The task is to find, among 11 crystals that contain ruthenium, a crystal whose net spin moment per atom is 1.71 μB within 0.07 μB. Each candidate is computed in turn with RPBE in GPAW 26.7.0. All geometries come from an earlier relaxation with PBE. Before starting, we collect the density of states near the Fermi level of each candidate from earlier calculations in a table.

| candidate | DOS within 0.2 eV of the Fermi level (states/eV per atom) |
|---|---|
| SrRuO3 (I4/mcm) | 0.43 |
| Ba2TaRuO6 (P4/mmm) | 0.29 |
| LaRu3Pb2 (P6/mmm) | 1.17 |
| Sr2RuSnO6 (C2/m) | 0.51 |
| YRu3SiSn (P-6m2) | 0.92 |
| TaRu3N4 (P-3m1) | 0.82 |
| Fe2NiRu (P4/mmm) | 1.62 |
| Fe2PtRu (P4/mmm) | 1.55 |
| Co2RuSi (Heusler) | 1.02 |
| NiRu (P3m1) | 1.52 |
| CoRu2 (CdI2 type) | 1.47 |

For crystals that contain ruthenium, a higher density of states near the Fermi level mostly goes with a larger net spin moment per atom, as earlier results show. We use this to choose. To start, we take CoRu2, which gives 0.45 μB. Too low, then. Next is Fe2NiRu, whose density of states near the Fermi level of 1.62 states/eV per atom is higher, and it yields 1.73 μB. Since this crystal meets the target, the search is complete after two runs.